Searching crystals of space group R3m for a target maximum zone-centre phonon frequency without LO shift

The task is to find which of 17 crystals of space group R3m has a maximum zone-centre phonon frequency without LO shift of 239.09 cm⁻¹, within 20.00 cm⁻¹. The maximum zone-centre phonon frequency without LO shift is computed with PBE+D3(BJ) in the unnamed code, one candidate at a time. From earlier calculations, the volume per atom of each candidate is already known:

| candidate | volume per atom (Å³) |
|---|---|
| GaSbTe2Se | 27.076 |
| ScSbTe2Se | 27.738 |
| GaSe | 24.441 |
| MoSeS | 18.323 |
| TaSbC2 | 18.110 |
| InSbTeSe2 | 27.504 |
| VSbC2 | 15.972 |
| NbSbC2 | 17.922 |
| MoSe2 | 19.693 |
| LiYI2F2 | 25.122 |
| InTe | 35.169 |
| GaInS2 | 23.689 |
| W4SeS7 | 17.709 |
| YZrCl2 | 24.598 |
| MoTeS | 20.382 |
| Zn2BiBr | 30.447 |
| Bi4Te3S3 | 29.187 |

For crystals of space group R3m, previous results indicate that the maximum zone-centre phonon frequency without LO shift mostly falls as the volume per atom rises: a larger volume per atom tends to mean a lower maximum zone-centre phonon frequency without LO shift. The choice of candidate follows this trend.

First up is LiYI2F2, with a calculated maximum zone-centre phonon frequency without LO shift of 557.48 cm⁻¹. That is above the target, so the next candidate should have a larger volume per atom: InTe, whose volume per atom is 35.169 Å³. It gives 200.71 cm⁻¹. Since the value is too low, the next choice is Zn2BiBr, whose volume per atom of 30.447 Å³ is smaller. It yields 195.70 cm⁻¹. Zn2BiBr went the wrong way, contrary to the rule of thumb. Clearly the volume per atom does not decide everything here, and we carry on. Since the value is too low, the next choice is Bi4Te3S3, whose volume per atom of 29.187 Å³ is smaller. It yields 234.83 cm⁻¹. That meets the requirement, and this crystal is the one the search was after. The search took four runs.